We determine the biaxial strain in the (001) plane at which the density of states near the Fermi level of GdTiGe (I4/mmm) reaches 0.985 states/eV per atom to within 0.007 states/eV per atom, using PBEsol calculations performed with VASP 6.6.1. Calculations could be carried out only at -3, -2, -1 and 0 %.

An initial calculation at -1 % yields 0.935 states/eV per atom. The value lies below the target. To establish the direction of change, a second run at -3 % is made, giving 1.020 states/eV per atom. The straight line through the preceding two runs meets the target at roughly -2.2 %. At the nearest available setting, -2 %, the result is 0.987 states/eV per atom. This falls within the tolerance, and the search is accordingly concluded.